At which biaxial strain in the (0001) plane does the volume per atom of Al2O3 (R-3c) reach 8.25 Å³, within 0.01 Å³? Calculations with LDA in SIESTA 5.4.2 are used to answer this question. Calculations are available only at the following settings: -0.5, 0, +0.5 and +1 %.

A first calculation at 0 % yields 8.31 Å³. It is well established that stretching a crystal usually gives it more volume. As the current result was too high, the setting -0.5 % was the sensible next choice, and it returned 8.25 Å³. The value is acceptably close to 8.25 Å³, and no further runs are required.